For NiBiO3 (R3c), we search for the biaxial strain in the (0001) plane that gives a strain normal to the plane of -0.5 %, within 0.1 %. Each run uses PET-OMAD-S in UPET. We can run the calculations only at -1, -0.5, +0.5 and +1 %.

We start at -1 % and get 1.0 %. With the value too high, we turn to -0.5 %, because a crystal that is stretched in a plane usually gets thinner across it. This run gives 0.5 %.

The linear estimate from the last two runs points to about +0.50 %, so we run the nearest setting, +0.5 %, and get -0.5 %. This meets the target of -0.5 % within the tolerance, which ends the search after three runs.